Goal: a distance to the site's neighbours of 1.929 Å for SiO2 (P4_12_12), within 0.007 Å, set by share of Si replaced by Au. All runs are r2SCAN calculations in the unnamed plane-wave code. Runs are possible only at 0, 6.25, 12.5 and 25 %.

Starting at 0 % gives 1.613 Å. The opening run at the end of the available range fell short of the target. With one side excluded, 6.25 % is tried next. It gives 1.926 Å. The result lies within the tolerance, and no further runs are needed.